Runs with PBEsol in VASP are used to find the biaxial strain in the (0001) plane at which AlGaIn2N4 (P3m1) reaches a minimum direct gap of 0.39 eV. A deviation of up to 0.01 eV is accepted. Calculations can be done for -1.6, -0.8, 0, +0.8 and +1.6 % and for no other setting.

The first run, at 0 %, gives 0.46 eV. Too high so far. To find the direction, we try -0.8 %. The result is 0.43 eV. A linear estimate from the last two runs points to about -1.87 %. We run at -1.6 %, the closest setting available. The result is 0.39 eV. The result lies within the tolerance. No further runs are needed.